The share of Se replaced by S is sought at which ZnSe (zinc blende) has a lattice parameter a of 3.828 Å (tolerance 0.009 Å). Runs are done with Stillinger-Weber in LAMMPS. No settings other than 0, 33.3, 66.7 and 100 % can be run.

Run 1 at 33.3 %: 3.950 Å.

The value exceeds the target. To establish which way to go, a run at 100 % follows. It gives 3.823 Å.

This is within tolerance of the target, and the search ends.

From the runs, the setting for exactly 3.828 Å is estimated by interpolation at about 97.4 %.